Which of 13 films that contain oxygen has an electron affinity of 4.20 eV, within 0.10 eV? The electron affinity is calculated with PBE in SIESTA, one candidate at a time. Lattice parameters and atomic positions were fixed at the values from a PBEsol relaxation.

Earlier calculations already provide the band gap for each candidate. These values are:

| candidate | crystal structure | film | band gap (eV) |
|---|---|---|---|
| MgO(110) | rock salt | 6.0 Å | 2.0 |
| ScGaHgO4(11-20) | R3m | 6.7 Å | 1.7 |
| Ba2LaNbO6(010) | C2/m | 12.1 Å | 3.0 |
| BaSrZn2S2O2(010) | Amm2 | 9.6 Å | 2.3 |
| ZnWO4(001) | – | 7 Å, O at the surface | 2.2 |
| SrCaTi2O6(100) | I-42m | 10.8 Å | 2.6 |
| LaScO3(001) | Pnma | 5.6 Å | 3.5 |
| Mg3ZnO4(110) | P4/mmm | 4.2 Å | 2.6 |
| WO3(100) | P4/ncc | 7.9 Å | 1.6 |
| LuNbO4(110) | I4_1/amd | 7.6 Å | 3.6 |
| MgTa2O6(001) | P4_2/mnm | 4.6 Å | 1.6 |
| ScGa2InO6(100) | – | 13 Å, Sc at the surface | 2.4 |
| La2CdSnO6(001) | P2_1/c | 12.0 Å | 1.8 |

Earlier results for films that contain oxygen show that those with a larger band gap mostly have a smaller electron affinity. This guides the choice of candidates. Candidate 1, MgO(110), yields 2.41 eV. Below target, so the search moves to MgTa2O6(001), with a smaller band gap (1.6 eV), and obtains 5.56 eV. A linear estimate from the last two results points to a band gap near 1.8 eV. The closest remaining candidate is La2CdSnO6(001), at 1.8 eV, with 3.41 eV. Joining the last two results by a straight line gives a band gap of roughly 1.7 eV. Among those left, ScGaHgO4(11-20) is nearest at 1.7 eV. It yields 4.20 eV. The search ends with ScGaHgO4(11-20), whose value of 4.20 eV is within tolerance.